### Finding the biaxial strain in the (010) plane that gives SiGeSn2O8 (Cmm2) the wanted band gap

For SiGeSn2O8 (Cmm2), I look for the biaxial strain in the (010) plane that brings the band gap to 0.4 eV, with a tolerance of 0.1 eV. Each run is a revPBE calculation in GPAW. All structures come from an earlier relaxation with PBE. For this question, I am limited to -1.5, 0, +1.5 and +3 %.

A run at 0 % comes first, and it yields 1.0 eV.

Since the result lies above the target and one run says nothing about the direction, I add a run at −1.5 %, which gives 1.3 eV.

If I draw a straight line through the last two results, it meets the target near +3.0 %. I run the closest available setting, +3 %, and obtain 0.4 eV.

This is within the tolerance, so the search ends here.